Calculations with PET-OMat-S in UPET are used to answer one question: at which share of W replaced by Cr does TaWN2 (P-6m2) reach a lattice parameter c of 5.71 Å, within 0.02 Å? Only a fixed set of settings can be run: 0, 25, 50, 75 and 100 %.

A first calculation at 0 % gives 5.78 Å. The first setting tried was the outermost one available. The value it produced was too high. Only one direction is left open. The next run uses 25 % and returns 5.70 Å.

The result lies within the tolerance, so no further runs are needed. Between the runs, an interpolation places exactly 5.71 Å at about 21.9 %.